### A survey of crystals that contain gallium for a chosen minimum direct gap

We seek, among 14 crystals that contain gallium, a crystal whose minimum direct gap equals 0.653 eV to within 0.100 eV, calculating the minimum direct gap of each candidate in turn with VASP using r2SCAN. The crystal structures used here had previously been relaxed with PBEsol.

The following table records the mean atomic mass, already known for every candidate.

| candidate | mean atomic mass (u) |
|---|---|
| AlGa4As2P3 (R3m) | 54.9 |
| GaIn2N3 (Pm) | 56.9 |
| Al2GaSb3 (I-4m2) | 81.5 |
| Al2Ga5SbAs6 (R3m) | 69.6 |
| Sc3Al2GaN6 (Cm) | 28.5 |
| ScAl2GaN4 (P-42m) | 28.1 |
| AlGa2Sb2As (P3m1) | 80.8 |
| ScGaBi2O6 (R-3) | 62.9 |
| Sc3GaInN5 (Cm) | 38.9 |
| Ga4AsP3 (Cm) | 55.8 |
| Y2AlGaO6 (Cm) | 37.1 |
| Ga4SbAsP2 (Cm) | 67.2 |
| GaBP2 (P3m1) | 35.6 |
| Al6GaSb2As5 (R3m) | 60.7 |

Earlier results for crystals that contain gallium point to a common trend: where the mean atomic mass is higher, the minimum direct gap is mostly smaller. This relation guided the choice of candidates.

The first calculation, for ScAl2GaN4, returns 3.945 eV.

The value lies above the target, which points to a candidate whose mean atomic mass is higher. For Al2Ga5SbAs6, with 69.6 u, the result is 0.178 eV.

The linear estimate points to a mean atomic mass of about 64.4 u, and among the crystals still available ScGaBi2O6, at 62.9 u, lies closest. It gives 3.155 eV.

Drawing a straight line through the two most recent results places the target at a mean atomic mass of roughly 68.5 u, which leads to Ga4SbAsP2 (67.2 u) and a result of 0.648 eV.

As this result meets the target within the tolerance, this crystal is the one being looked for, and the search was complete after four runs.